The target is a mean nearest-neighbour distance of 2.618 Å for CoNiTe2 (P-3m1), with a tolerance of 0.002 Å, and the setting to be varied is the strain along [0001] under uniaxial stress. The calculations are done with PBEsol in SIESTA. The calculations are possible at the settings -2, -1, 0, +1 and +2 % and at no others.

At 0 %, the first run gives a value of 2.607 Å. So far the value is too low. Since stretching a crystal usually moves its atoms apart, the next setting should lie on the side that corrects this, and +1 % was chosen. It gave 2.613 Å. A linear estimate from the last two points puts the target at roughly +1.8 %. The next run is therefore made at +2 %, the nearest available setting, and gives 2.618 Å. The value now agrees with the target of 2.618 Å within the tolerance, and the search is complete after three runs.